Which of 11 crystals that contain arsenic has an effective hole mass of 0.12 mₑ, within 0.01 mₑ? To find out, we calculate the effective hole mass with LDA in CP2K for one candidate after another. Earlier calculations give the minimum direct gap for every candidate, as shown in the following table.

```
candidate              minimum direct gap (eV)
Ga3AlAs4 (P-43m)                          0.78
Al5SbAs2P2 (R3m)                          0.79
Ga4Sb2AsP (I-4)                           0.52
Al4As3P (Pc)                              1.43
Al4SbAs2P (P-42m)                         0.63
AlGaSbAs (R3m)                            0.48
Al4SbAs3 (Cm)                             1.20
AlGa3AsP3 (Cm)                            1.39
Al3SbAs2 (P3m1)                           0.85
Ga4AsP3 (Pmm2)                            1.31
ZrCoAs (half-Heusler)                     1.97
```

In earlier results for crystals that contain arsenic, the effective hole mass was mostly larger when the minimum direct gap was larger. The next candidate is chosen with this in mind.

The first candidate is Al4SbAs3, whose effective hole mass comes out at 0.23 mₑ.

The result lies above the target, so the search moves to a smaller minimum direct gap. Al3SbAs2, at 0.85 eV, gives 0.23 mₑ.

The value is too high, which points to a smaller minimum direct gap. The next choice, Al4SbAs2P at 0.63 eV, yields 0.24 mₑ.

This did not go as the rule of thumb suggested: Al4SbAs2P is further from the target. The minimum direct gap is only part of the picture, so we continue. Since the result exceeds the target, the next choice is AlGaSbAs, whose minimum direct gap of 0.48 eV is smaller. It yields 0.12 mₑ.

This is the crystal we were looking for, and the search ends here.